We determine the pressure at which YPtSb (half-Heusler) attains a minimum direct gap of 0.36 eV to within 0.01 eV, using PBEsol in Quantum ESPRESSO 7.5. No setting other than 0, 0.5, 1, 1.5 and 2 GPa can be sampled.

We start at 1.5 GPa and obtain 0.46 eV. With the result above the target and only one point available, a run at 1 GPa tests the direction. It returns 0.43 eV.

Linear estimation from the two latest runs gives about −0.17 GPa. The nearest available setting is 0 GPa, which returns 0.36 eV. The search is complete after three runs, since this value matches the target within the tolerance.